## Tuning the mean nearest-neighbour distance of Nb2WCN2 (Amm2) through the thickness of a film with (010) faces

We search for the thickness of a film with (010) faces that gives Nb2WCN2 (Amm2) a mean nearest-neighbour distance of 2.13 Å within 0.01 Å. The mean nearest-neighbour distance is calculated with PET-OMat-S in UPET 0.3.1. Only the settings 4.4, 8.9, 13.3 and 17.7 Å are available for calculation.

The first run, at 13.3 Å, gives 2.18 Å. This value is too high. One run does not show which way to move, so a second run is made at 4.4 Å. It gives 2.12 Å. The target is met within the tolerance. The search ends with this run.